## Adjusting the biaxial strain in the (010) plane to set the minimum direct gap of TiSi3O8 (C2/m)

We want to find the biaxial strain in the (010) plane at which TiSi3O8 (C2/m) has a minimum direct gap of 2.21 eV, give or take 0.01 eV. The runs use PBEsol+U in VASP. We took the structures as relaxed with PBE and did not relax them again. We can run the calculation at 0, +0.75, +1.5 and +2.25 %, and at no other setting.

Our starting point is +2.25 %, which gives 2.31 eV. Because the first run already sat at the end of the range and came out too high, every remaining setting lies on one side of it. We therefore continued with +1.5 % and obtained 2.25 eV. Following a straight line through the last two runs leads to roughly +1.00 %. The closest available setting, +0.75 %, yields 2.21 eV. The result lies within the tolerance, which completes the search after three runs.